The share of Sb replaced by Bi at which the density of Li3Sb (Fm-3m) equals 4.609 g/cm³ within 0.090 g/cm³ is sought. Calculations are carried out with PBEsol in VASP 6.6.1. No setting other than 0, 33.3, 66.7 and 100 % can be used in a run.

At 100 %, a value of 5.201 g/cm³ is obtained in the first run.

Because the first run was placed at the end of the available range and its value was too high, the search is restricted to the settings on one side. The next run uses 66.7 %, and 4.650 g/cm³ is obtained. This is within the tolerance around the target of 4.609 g/cm³, and the search is ended after two runs.